Which of 15 films that contain silver has a work function of 3.944 eV, to within 0.050 eV? We calculate the work function for one candidate at a time, using PBEsol in the unnamed code. From earlier calculations we already know the mean nearest-neighbour distance of each candidate:

```
candidate        crystal structure                     film  mean nearest-neighbour distance (Å)
CuAgSn(001)                 I4/mmm                   13.3 Å                                2.689
In4CuAg(100)                  I422                   10.2 Å                                2.720
Zr4AgAu(110)                P4/mmm                    9.2 Å                                2.894
TiAl2Ag(110)                P4/mmm                    8.1 Å                                2.747
Al2Co3Ag(001)                    –  12 Å, Ag at the surface                                2.444
CuAg2Sn(010)                    Pm                   11.5 Å                                2.732
Ni6CuAg(111)                     –   8 Å, Ag at the surface                                2.428
AlCoAgPt(110)                F-43m                    4.3 Å                                2.543
In3Ag5Au(110)                    –  12 Å, In at the surface                                2.869
ZrTiAg(001)                      –  12 Å, Ti at the surface                                2.852
AlCu4Ag2Sn(100)                  –   9 Å, Al at the surface                                2.596
YCuAgSi2(100)                    –   8 Å, Ag at the surface                                2.467
AgPd3(100)                  I4/mmm                    7.8 Å                                2.723
AgSbSe(010)                   Pnma                   10.7 Å                                2.563
ThAg2(10-11)                P6/mmm                   10.3 Å                                2.881
```

In earlier results for films that contain silver, the mean nearest-neighbour distance and the work function mostly move in opposite directions, with a larger mean nearest-neighbour distance going with a smaller work function. This tells us which candidate to pick.

1. We start with CuAgSn(001), whose work function comes out as 4.538 eV.
2. We are above the target, so we go to ThAg2(10-11), whose mean nearest-neighbour distance is larger at 2.881 Å. This gives 3.604 eV.
3. If we draw a straight line through the last two results, the target falls at a mean nearest-neighbour distance of roughly 2.811 Å. The closest remaining candidate is ZrTiAg(001) (2.852 Å), which gives 3.993 eV.

The result is near enough to 3.944 eV, and this crystal is the one we wanted.